Calculations with HSE06 (VASP) were used to establish which thickness of a film with (110) faces brings the minimum direct gap of HgSe (zinc blende) to 1.91 eV, with a tolerance of 0.06 eV. Prior to computing the properties, each structure was relaxed with r2SCAN. Runs are restricted to 4.3, 8.7, 13 and 17.4 Å.

The search begins at 8.7 Å, where the result is 1.31 eV. A second run at 17.4 Å is needed, since the first value lies below the target and says nothing about the direction. It returns 0.73 eV. Because the previous change moved the result away from the target, the setting is taken to the opposite side, 4.3 Å, giving 1.91 eV. At 4.3 Å, the value of 1.91 eV agrees with 1.91 eV within the tolerance.